Using r2SCAN in the unnamed code, we look for the biaxial strain in the plane normal to [001] at which the shortest interatomic distance of CdSe (zinc blende) equals 2.642 Å to within 0.001 Å. Keep in mind that calculations are available only at -3, -2.5, -2, -1.5, -1, -0.5 and 0 %, so the answer has to be one of these settings.

The calculation at 0 % comes out at 2.656 Å. So far the result is too high. Recall that stretching a crystal usually moves its atoms apart. Following that, we try −0.5 % next and obtain 2.653 Å. From the last two runs, a linear estimate gives roughly −2.33 %. The closest available choice is −2.5 %, where we find 2.644 Å. A straight line through the last two runs reaches the target at about −2.94 %. The nearest available setting is −3 %, which gives 2.642 Å. That is within the tolerance, which ends the search after four runs.